The target is a longitudinal speed of sound of 5.25 km/s, with a tolerance of 0.10 km/s, and the candidates are 9 crystals of space group P3m1. Their longitudinal speed of sound is calculated one by one with SevenNet-0 in SevenNet.

For all candidates the mean atomic mass is available in advance, as shown below.

| candidate | mean atomic mass (u) |
|---|---|
| MnFe2Pt | 90 |
| Zn5PbTe6 | 108 |
| MgNiCu | 49 |
| NiPdSi | 64 |
| ZnCd2HgTe4 | 125 |
| TaWMoN3 | 84 |
| Al4Bi2SbP | 85 |
| Mg3CdO4 | 31 |
| AlGa2Sb3 | 89 |

Earlier results for crystals of space group P3m1 indicate that a higher mean atomic mass mostly goes together with a lower longitudinal speed of sound. The choice of candidates was based on this.

As a starting point, ZnCd2HgTe4 is calculated, giving a longitudinal speed of sound of 2.87 km/s. With the result too low, NiPdSi is chosen next for its lower mean atomic mass of 64 u. It gives 4.46 km/s. The last two results define a straight line that reaches the target at a mean atomic mass of about 34 u. Of the candidates not yet calculated, Mg3CdO4 (31 u) is closest, and its result is 6.19 km/s. A straight line through the last two results puts the target at a mean atomic mass of about 49 u. Of the remaining candidates, MgNiCu comes nearest, with 49 u, and it gives 5.06 km/s. After four runs, the search stops here. The mean atomic mass of the wanted crystal should lie between 31 u and 49 u, as follows from the results gathered so far and from the rule used to guide the search. No untried candidate has a mean atomic mass in this range, and the nearest value found was 5.06 km/s for MgNiCu.